At which biaxial strain in the plane normal to [001] does the pressure of Re (hcp) reach 3 GPa, within 1 GPa? This is answered with PBEsol calculations in the unnamed plane-wave code. The available settings are limited to -3, -2.5, -2, -1.5, -1, -0.5, +0.5, +1, +1.5 and +3 %.

The search begins at -2 %, with a result of 12 GPa.

Stretching a crystal lowers the pressure in it. With the value too high, the next run uses -0.5 % and gives 3 GPa. The result lies within tolerance. Total: two runs.